This search looks for the biaxial strain in the (001) plane that gives SiO2 (C2) a band gap of 7.588 eV, with a tolerance of 0.003 eV. All runs use HSE06@PBE in GPAW. The crystal structures were relaxed beforehand with PBEsol. Runs are available only at -2, -1, 0, +1 and +2 %.

The search starts at 0 %, which gives 7.559 eV. The value is below the target. To find the direction, a second run is made at −2 %, giving 7.598 eV. The target lies between the results at −2 % and 0 %, so the next run is at −1 %. It gives 7.582 eV. The search ends without a match. The target of 7.588 eV lies between the results for −2 % and −1 %, which are adjacent settings. Neither is within the tolerance. The nearer one is −1 %, with 7.582 eV, and linear interpolation puts the target at about −1.4 %.